**Effective hole mass among crystals of space group P3m1**

We look among 10 crystals of space group P3m1 for one with an effective hole mass of 1.0 mₑ, within 0.1 mₑ. Each candidate is calculated separately with LDA in GPAW 26.7.0. The structures used here were not relaxed with the same method: they had been relaxed with PBE beforehand. The table below lists the band gap for each candidate, taken from earlier calculations.

\begin{tabular}{lr}
\hline
candidate & band gap (eV) \\
\hline
Si5GeC6 & 1.7 \\
YAl5N6 & 2.5 \\
AlGa2N3 & 2.3 \\
ScAlGaN3 & 1.2 \\
B2PN & 0.3 \\
Si4GeC5 & 1.7 \\
ZnCdTe2 & 0.4 \\
Zn3SeS2 & 1.2 \\
Zn3CdSe2S2 & 0.5 \\
Mg3Se2S & 2.3 \\
\hline
\end{tabular}

For crystals of space group P3m1, earlier results suggest a simple rule: a larger band gap usually means a larger effective hole mass. We let this rule steer the search. For ScAlGaN3, the first crystal we calculate, the effective hole mass is 0.7 mₑ. As the value falls short of the target, the next candidate is chosen with a larger band gap. This is Mg3Se2S (2.3 eV), which yields 0.5 mₑ. Against the expected trend, Mg3Se2S takes us further from the target. The band gap alone does not decide the outcome, and we go on. With the value too low, the next choice is YAl5N6, which has a larger band gap of 2.5 eV and gives 0.9 mₑ. The search ends here, since this is the crystal we wanted.